My goal was a band gap of 0.750 eV for Bi3Sb3Te6SeS2 (single layer), within 0.010 eV, by adjusting the biaxial strain in its plane. I did the calculations in VASP at the LDA level. Of all the settings, only -1.6, -0.8, 0, +0.8 and +1.6 % are open to me for runs.

I started at 0 % and got 0.797 eV. Since the value was too high and one run says nothing about the direction, I checked +1.6 % too and found 0.705 eV.

The last two runs, joined by a straight line, point to about +0.82 %. I went with +0.8 %, the closest I could do, which gave 0.749 eV. This is close enough to 0.750 eV, and the search ended with that run.